### Finding the strain along [001] under uniaxial stress at which Ga2Te5 (I4/m) reaches a target minimum direct gap

Which strain along [001] under uniaxial stress gives Ga2Te5 (I4/m) a minimum direct gap of 1.402 eV? We accept results within 0.004 eV. The calculations use the unnamed code with r2SCAN+D4. We did not relax the structures again. They had been relaxed with r2SCAN before. The available settings are -2.4, -1.2, 0, +1.2 and +2.4 %. Runs at any other setting are not possible.

Our first calculation is at +2.4 %. It yields 1.316 eV. The first run used the setting at one end of the range, and its result was too low. Only settings on one side remain. The next run uses +1.2 % and gives 1.340 eV. A linear estimate puts the target at about -1.9 %. We choose the nearest setting, -2.4 %. The run gives 1.405 eV. The value matches 1.402 eV within the tolerance, and no further run is needed.

All runs described above are listed here in order.

```
strain (%),minimum direct gap (eV)
2.4,1.316
1.2,1.340
-2.4,1.405
```